**Rb2PdC2 (P-3m1): solving for the share of Rb replaced by Cs at a wanted lattice parameter a**

The aim is the share of Rb replaced by Cs at which Rb2PdC2 (P-3m1) has a lattice parameter a of 5.5294 Å (tolerance 0.0100 Å). Runs were done with PBEsol in VASP 6.6.1. Only 0, 25, 50, 75 and 100 % can be run, and nothing in between.

The initial calculation at 0 % gives 5.3377 Å. Result of the first run is too low, and it was taken at the outermost setting. The search therefore continues on the only side left, with 25 %, giving 5.4039 Å. The last two runs, joined by a straight line, reach the target at roughly 72 %. At 75 %, the nearest possible setting, the result is 5.5293 Å. The target was 5.5294 Å, and this result is within the tolerance, which ends the search.